The longitudinal speed of sound across crystals of three elements and the search for a target value

We ask which of 12 crystals of three elements has a longitudinal speed of sound of 4.06 km/s, within 0.10 km/s, and calculate the longitudinal speed of sound one candidate at a time with PET-OMAD-S in UPET 0.3.1. The table lists the mean atomic mass of each candidate, which is already known.

```
candidate             mean atomic mass (u)
LiHgP (half-Heusler)                 79.50
TiTaAl2 (Pmmm)                       70.70
Na4Br3F (Pm-3m)                      43.83
NaRhO2 (R-3m)                        39.47
Y2Si2O7 (C2/m)                       31.45
WMoO6 (P2_1)                         46.97
Zn2CdTe3 (P3m1)                     104.33
TaNb2B6 (R-3m)                       47.96
Al3SbAs2 (I-4m2)                     58.76
Ba2Nb2O7 (C2/m)                      52.04
BaGeF6 (R-3m)                        40.49
Cd6SeS5 (P31m)                       76.14
```

The choice follows a trend in earlier results for crystals of three elements: a higher mean atomic mass usually comes with a lower longitudinal speed of sound.

The search starts with TaNb2B6 and yields 7.60 km/s. Too high. The next candidate, Zn2CdTe3, has a higher mean atomic mass (104.33 u) and yields 3.51 km/s. Since the value lies below the target, we choose a lower mean atomic mass and calculate LiHgP (79.50 u), which gives 3.77 km/s. From a linear estimate, the target lies at a mean atomic mass of about 51.81 u. Among the candidates left, Ba2Nb2O7 is closest with 52.04 u, giving 4.12 km/s. That matches the target of 4.06 km/s, and the search stops after four runs.